This entry determines, by calculations with LDA in CP2K 2026.2, the biaxial strain in its plane that brings the work function of TiSnSe4 (single layer) to 6.131 eV within 0.020 eV. Calculations are available at the following settings only: 0, +1.2, +2.4 and +4.8 %.

The initial run is made at 0 % and gives 5.779 eV. The search began at the end of the range. That first value was too low. So the remaining settings all lie on one side. Next comes +2.4 %, which gives 5.994 eV. A linear estimate from the last two results places the target near +3.9 %. The closest setting that can be used is +4.8 %, which yields 6.120 eV. The result meets the target within the tolerance, and the search stops here, after three runs.